### Comparing films with (010) faces against a target minimum direct gap

Which of 9 films with (010) faces has a minimum direct gap of 3.02 eV, within 0.10 eV? The minimum direct gap is calculated for one candidate at a time, with PBEsol in VASP. For each candidate, the mean nearest-neighbour distance is already available from earlier calculations.

| candidate | crystal structure | film | mean nearest-neighbour distance (Å) |
|---|---|---|---|
| Si2N2O(010) | Cmc2_1 | 11.0 Å | 1.6548 |
| AlGaIn4N6(010) | Cm | 5.1 Å | 1.9823 |
| Al6Sb3As2P(010) | Cm | 18.7 Å | 2.4766 |
| Sn2Sb2Te4Se(010) | Cm | 6.1 Å | 2.7972 |
| Al2In2AsN3(010) | Cm | 7.0 Å | 1.9865 |
| AlGaInP3(010) | Imm2 | 5.9 Å | 2.3885 |
| Li2AlGaO4(010) | C2/m | 7.1 Å | 1.8960 |
| Ge2BiSbTe5(010) | Cm | 12.1 Å | 2.8086 |
| Li2ZnGeO4(010) | C2/m | 7.3 Å | 1.8962 |

Among films with (010) faces, a larger mean nearest-neighbour distance mostly goes with a smaller minimum direct gap, according to earlier results. The search uses this to choose the next candidate. The first candidate is AlGaIn4N6(010), and its minimum direct gap comes out as 0.32 eV. This is too low, so a crystal with a smaller mean nearest-neighbour distance is tried next: Li2AlGaO4(010), whose mean nearest-neighbour distance is 1.8960 Å. It gives 2.68 eV. To bring the value up, the search moves to a smaller mean nearest-neighbour distance. With 1.6548 Å, Si2N2O(010) is chosen, and it gives 3.25 eV. No match was found. The expected mean nearest-neighbour distance lies between 1.6548 Å and 1.8960 Å, based on the results collected and on the rule that steered the search. None of the candidates not yet tried falls inside this interval. The one that came closest was Si2N2O(010), with 3.25 eV.